The biaxial strain in the (0001) plane that brings Si3Ge2Sn2C3 (R3m) to the wanted volume per atom

At what biaxial strain in the (0001) plane does Si3Ge2Sn2C3 (R3m) reach a volume per atom of 16.4 Å³, to within 0.1 Å³? I run PBEsol calculations in VASP 6.6.1 to answer that. I can run the calculations at -2, -1, 0, +1 and +2 % and at no other settings.

At 0 %, the first run comes out at 16.6 Å³.

At this point the result is too high, and stretching a crystal usually gives it more volume. That points to −1 %, and the run there gives 16.4 Å³. That is within the tolerance, and the search stops here.